**Adjusting biaxial strain in the (0001) plane to reach a set transverse speed of sound for ZnO (wurtzite)**

For ZnO (wurtzite), the biaxial strain in the (0001) plane giving a transverse speed of sound of 2.62 km/s within 0.01 km/s is sought by calculation (PBEsol, Quantum ESPRESSO). Available settings for the runs: -1, 0, +1 and +2 %. No other values can be run.

Run 1, at +2 %, gives 2.69 km/s. The starting setting was the end of the available range, and its value was too high. The search can move in one direction only. Next: +1 %, giving 2.66 km/s. A linear estimate gives about -0.3 %. Run at 0 %, nearest possible: 2.62 km/s. The target was 2.62 km/s, and this result is within tolerance. Done.